The question is which of 12 crystals of space group Pm has a shear modulus of 71.5 GPa, to within 3.0 GPa. The shear modulus is calculated for one candidate at a time with SevenNet-l3i5 in SevenNet.

From earlier work, the volume per atom of each candidate is as follows.

| candidate | volume per atom (Å³) |
|---|---|
| TaSi3Ge2C2 | 15.7 |
| Fe3Ni5B4 | 8.9 |
| Hf4Cr2C3N3 | 11.4 |
| BaCaHf2O6 | 14.5 |
| Al3Ga3Ni2Pt2 | 15.3 |
| In8As3P5 | 27.6 |
| Nb3AlGa2N8 | 14.1 |
| Ti4Ni4Si3Ge | 13.4 |
| Zr2Hf4C3N3 | 12.3 |
| Hf2NiPt5Si8 | 15.8 |
| Fe2Ni8PdPt | 11.7 |
| Mg3PbTe2Se2 | 33.8 |

Previous results suggest that, for crystals of space group Pm, the shear modulus is mostly lower where the volume per atom is larger. Candidates are picked with this in mind.

1. Starting with Mg3PbTe2Se2: 5.8 GPa.
2. Too low. Moving to a smaller volume per atom, we try TaSi3Ge2C2 (15.7 Å³), which gives 38.5 GPa.
3. Below target, hence a candidate with a smaller volume per atom: Fe3Ni5B4, with 8.9 Å³, giving 86.5 GPa.
4. A straight line through the last two results puts the target at a volume per atom of about 11.0 Å³. Of those left, Hf4Cr2C3N3 (11.4 Å³) is nearest, and it gives 72.6 GPa.

This crystal is the one sought, and the search ends.